A screen of crystals that contain gallium for a target band gap

The search covers 9 crystals that contain gallium. Its aim is a band gap of 1.87 eV, within 0.10 eV. Each step is one calculation with MS1 in VASP 6.6.1.

Earlier calculations give the mean nearest-neighbour distance of each candidate. The table lists these values.

| candidate | structure | mean nearest-neighbour distance (Å) |
|---|---|---|
| SrGa2Au3 | P6/mmm | 2.7606 |
| Hf3Ga2 | P4/mbm | 2.6749 |
| MgGa2Te2Se2 | C2 | 2.5215 |
| SrGa2Pt3 | P6/mmm | 2.6746 |
| Ga2TeS2 | I4_1md | 2.3581 |
| SrGa2Ir3 | P6/mmm | 2.6441 |
| AlGa3Te2S4 | Cm | 2.3518 |
| MgGa2Te4 | I-4 | 2.6692 |
| Ba3Ga2O6 | I4/mmm | 2.1631 |

This search draws on earlier results for crystals that contain gallium. In those, the band gap was mostly smaller when the mean nearest-neighbour distance was larger. The next candidate is chosen accordingly.

Candidate one is SrGa2Pt3. The calculated value is 0.00 eV.

The target is higher. Hence Ga2TeS2 is tried, whose mean nearest-neighbour distance is smaller at 2.3581 Å. Its value is 2.52 eV.

This is above the target. The next candidate should have a larger mean nearest-neighbour distance. The choice is MgGa2Te2Se2 (2.5215 Å), which gives 1.84 eV.

With this result the search is complete after three runs. This crystal is the answer.